Which biaxial strain in the (001) plane gives CaTiO3 (cubic perovskite) the band gap we want?

For CaTiO3 (cubic perovskite), the aim is a band gap of 3.187 eV, within 0.005 eV. The question is what biaxial strain in the (001) plane gets there, and HSEsol calculations in the unnamed code answer it. Before these calculations, the crystal structures had been relaxed with PBE. The search is confined to -1, 0, +1 and +2 %, as these are the only settings at which runs can be made.

The search opens at 0 %, with a result of 3.282 eV. That is too high, and one run does not show which way to go, so a second run is made at +2 %. It gives 3.185 eV. Close enough: the search is complete.